### Locating a chosen shear modulus among crystals of space group Pmma

Calculations with SevenNet-0, carried out in SevenNet 0.13.0 for one candidate after another, are used to find which of 13 crystals of space group Pmma has a shear modulus of 43.6 GPa within 2.0 GPa.

The table that follows lists the mean nearest-neighbour distance of each candidate, taken from earlier calculations.

| candidate | mean nearest-neighbour distance (Å) |
|---|---|
| TiNbCo4 | 2.49 |
| TaNbSi4 | 2.54 |
| Li2MgAg | 2.81 |
| TaNbB2O8 | 1.58 |
| Ni2PtRu3 | 2.57 |
| LaScAl4 | 2.88 |
| VNiMo2Si2 | 2.46 |
| HfTaSi4 | 2.56 |
| ZnCdSnO4 | 2.06 |
| CoNiSn2 | 2.59 |
| InCu3O2 | 1.94 |
| AlCuPd2 | 2.59 |
| Y2MgAlIr2 | 2.76 |

Earlier results for crystals of space group Pmma show that those with a larger mean nearest-neighbour distance mostly have a lower shear modulus. This trend guides the choice of candidates.

We begin with LaScAl4, which gives 24.5 GPa.

Below the target as it is, this result calls for a crystal with a smaller mean nearest-neighbour distance. The choice falls on CoNiSn2, with 2.59 Å, which gives 32.5 GPa.

The linear estimate from the last two results is a mean nearest-neighbour distance of about 2.19 Å. Closest to this among those left is ZnCdSnO4 at 2.06 Å, giving 42.6 GPa.

This crystal is the one sought, and the search ends after three runs.